I want to find which of 10 films that contain arsenic has an ionisation energy of 5.201 eV, within 0.020 eV. I calculate the ionisation energy for one candidate at a time with PBEsol in VASP 6.6.1. Earlier calculations give the following mean nearest-neighbour distances for the candidates:

| candidate | crystal structure | film | mean nearest-neighbour distance (Å) |
|---|---|---|---|
| In3Sb2As(100) | I-4m2 | 4.5 Å | 2.70 |
| GaAlAs2(11-20) | R3m | 4.0 Å | 2.40 |
| In2SbAs(11-20) | P3m1 | 8.9 Å | 2.67 |
| Ga2InAs3(010) | Cmc2_1 | 3.5 Å | 2.44 |
| Ga2In2AsP2N(11-20) | – | 8 Å, N at the surface | 2.19 |
| AlIn2Sb2As(010) | Imm2 | 6.6 Å | 2.66 |
| AlAs(10-10) | – | 14 Å, As at the surface | 2.43 |
| Sb4AsPS4(010) | Cm | 5.9 Å | 2.39 |
| Ga3As2P(100) | I-4m2 | 4.0 Å | 2.34 |
| Ga3AsP2(010) | Cm | 11.7 Å | 2.35 |

Among films that contain arsenic, a larger mean nearest-neighbour distance has mostly gone with a lower ionisation energy in earlier results, so I let that guide the choice. Starting with GaAlAs2(11-20), I get an ionisation energy of 5.442 eV. To bring the value down I chose AlIn2Sb2As(010), whose mean nearest-neighbour distance of 2.66 Å is larger. Its result is 4.782 eV. Linear estimate: mean nearest-neighbour distance about 2.49 Å. Nearest remaining: Ga2InAs3(010), 2.44 Å. Result: 5.207 eV. Close enough to 5.201 eV. This is the one.